# Thickness of a film with (0001) faces and the mean nearest-neighbour distance of TiNiO3 (R-3)

The task is to find the thickness of a film with (0001) faces at which the mean nearest-neighbour distance of TiNiO3 (R-3) reaches 1.8355 Å, within 0.0030 Å. SevenNet-l3i5 calculations in SevenNet 0.13.0 provide the answer. The setup permits calculations at 4.5, 9, 13.6 and 18.1 Å and at no other settings.

The search begins at 18.1 Å, which gives 1.8948 Å.

The search opens at the extreme end of the range, and the result there is too high. That leaves settings on one side only. We run 13.6 Å next and obtain 1.8880 Å.

The direction is right and the step too small. A run further on, at 9 Å, yields 1.8848 Å.

The step helps but does not reach the target. The next run, at 4.5 Å, gives 1.8337 Å.

This is close enough to 1.8355 Å to meet the tolerance, so no further runs follow.